The question is at which biaxial strain in the (001) plane the volume per atom of Mn2Al2GaGe (P4mm) reaches 15.23 Å³, within 0.04 Å³. I answer it with PBE calculations in GPAW. My calculations are restricted to the settings -1.6, -0.8, 0, +0.8 and +1.6 %, so I cannot evaluate any value in between.

I start at 0 %. The result is 15.07 Å³.

The result so far is too low. Since stretching a crystal usually gives it more volume, I move to +1.6 %, which gives 15.43 Å³.

From a straight line through the last two results, I expect the target near +0.71 %. At +0.8 %, the nearest setting I can use, the result is 15.25 Å³.

With this the target is met, and I close the search after three runs.

Below, the runs described in this protocol are given in the order in which I made them.

```
strain (%)  volume per atom (Å³)
0                          15.07
1.6                        15.43
0.8                        15.25
```